This search sought the pressure giving CdHgTeS (R3m) a density of 7.042 g/cm³, within 0.008 g/cm³. All runs used PBEsol+D3 with SIESTA 5.4.2. Runs were possible only at 0, 0.5, 1 and 1.5 GPa.

Run 1 was made at 0 GPa and gave 6.984 g/cm³.

The value so far was too low. Since pressure raises the density, the next run used 0.5 GPa, which gave 7.039 g/cm³. That met the target of 7.042 g/cm³ within the tolerance, which closed the search.